The strain along [001] under uniaxial stress is sought at which ZrRuSi (Pnma) has a uniaxial stress of -1.618 GPa (tolerance 0.200 GPa). Runs are done with SevenNet-0 in SevenNet. Runs can only be made at the following settings: -2.4, -1.2, +1.2 and +2.4 %.

A first run at -2.4 % gives a value of -1.978 GPa. The result so far is too low, and more stretching needs more tensile stress. On that basis the search continues with +1.2 %, which returns 1.003 GPa.

The target lies between the results at -2.4 % and +1.2 %. The next run, at -1.2 %, gives -0.989 GPa. The target of -1.618 GPa lies between the results for -2.4 % and -1.2 %, which are neighbouring settings, but neither result falls within tolerance. The closest is -2.4 %, at -1.978 GPa. Linear interpolation between the two reaches the target at about -2.0 %. The search ends without a matching setting.